# Target density of Nb5CN4 (R-3m) and the corresponding pressure

We require the pressure that brings the density of Nb5CN4 (R-3m) to 8.29 g/cm³ (tolerance 0.01 g/cm³). Runs were made with VASP at the r2SCAN level. Only the settings 0, 3, 6 and 9 GPa are available for calculation.

We began at 0 GPa, which gives 8.14 g/cm³.

It is known that pressure raises the density. As the present value is too low, the next run uses 3 GPa, which returns 8.22 g/cm³.

A straight line through the last two runs reaches the target at about 5.6 GPa. The nearest available setting is 6 GPa, which gives 8.29 g/cm³.

That is close enough to the target, and the search stops at this point.